The task is to find the biaxial strain in the (0001) plane that gives WMoSe2S2 (P-6m2) a mean nearest-neighbour distance of 2.4836 Å within 0.0007 Å. Each run is a rev-vdW-DF2 calculation in CP2K. Calculations can only be done at -1, -0.5, 0, +0.5 and +1 %.

The first run is at 0 % and gives 2.4900 Å. So far the value is too high. The next setting follows from the fact that stretching a crystal usually moves its atoms apart, which points to -0.5 %. Its result is 2.4866 Å. The straight line through the two most recent points crosses the target at about -0.94 %. Running at -1 %, the nearest option, gives 2.4834 Å. This is close enough to 2.4836 Å, and the search ends after three runs.